Using VASP 6.6.1 at the PBEsol level, we search for the pressure at which the lattice parameter c of PdSb (NiAs type) equals 5.559 Å within 0.003 Å. Runs could be performed exclusively at 0, 1, 2 and 4 GPa, and no intermediate settings were considered.

A first calculation is made at 4 GPa, giving 5.519 Å. The value obtained so far is too low. Since pressure usually shortens the lattice parameters, the next run used 2 GPa, which gave 5.546 Å. A straight line through the last two runs reaches the target at approximately 1.0 GPa. The nearest available setting, 1 GPa, gives 5.561 Å. With this result inside the tolerance, the search is complete after three runs in total.